This section looks for the thickness of a film with (001) faces at which the ionisation energy of CaF2 (Pnma) is 10.255 eV, within 0.070 eV. All runs use PBE0@PBE in GPAW. Structures used here come from an earlier relaxation with PBEsol. Calculations can be carried out only at the following settings: 3.5, 7, 10.4 and 13.9 Å.

At 10.4 Å, the first run gives 9.922 eV.

A second run at 3.5 Å is needed, as the value is too low and one point does not show the direction. It gives 11.276 eV.

Between 3.5 Å and 10.4 Å the target is crossed, so a run at 7 Å follows, giving 10.278 eV.

This is within the tolerance of the target, and the search ends.